### Tuning Ba3Zr2SnO9 (Cmmm) to a wanted volume per atom by varying the share of Ba replaced by Sr

We want the share of Ba replaced by Sr at which Ba3Zr2SnO9 (Cmmm) has a volume per atom of 15.0 Å³, give or take 0.1 Å³. The runs below use PBE in the unnamed code. Only the following settings are available for the runs: 0, 33.3, 66.7 and 100 %.

The first run, at 33.3 %, gives 14.7 Å³. Too low, but a single run doesn't show the trend. A second run at 0 % gives 14.9 Å³. The result is within the tolerance around the target, which ends the search after two runs.